Goal: a minimum direct gap of 0.9 eV, within 0.1 eV. Candidates: 12 crystals of four elements. Method: PBE+D3(BJ) in GPAW, one candidate per run.

We already know the formation energy of every candidate from earlier calculations. Here they are.

```
candidate,structure,formation energy (eV/atom)
Sb2As2Te3S3,C2/m,-0.14
Bi2BrClO2,P2_1/m,-1.34
LuGaAsP,Pmm2,-0.50
Al3SbAsP,Cm,-0.33
In4TeSe2S,Pm,-0.45
Al2CdSiO6,P-3m1,-2.19
Bi3SbTe5Se,Pm,-0.21
AlCuBr2Cl2,Cm,-1.05
YTaBr2Cl6,P1,-1.72
AuBiAsI,R3m,0.01
ZrPtSe2S2,P2/m,-0.88
Cu2BiSbS4,P2_1/m,-0.35
```

Among crystals of four elements, earlier results link formation energy and minimum direct gap: those with a higher formation energy mostly have a smaller minimum direct gap. This helps us pick.

1. We start with Bi2BrClO2. The result is 2.4 eV.
2. This is too high. So the next crystal should have a higher formation energy. We take AuBiAsI, with formation energy 0.01 eV/atom. It gives 0.4 eV.
3. From a straight line through the two most recent points, a formation energy of about -0.33 eV/atom is expected to meet the target. Among those left, Al3SbAsP (-0.33 eV/atom) is nearest, and its result is 0.9 eV.

The result is within the tolerance of the target. We have found the crystal.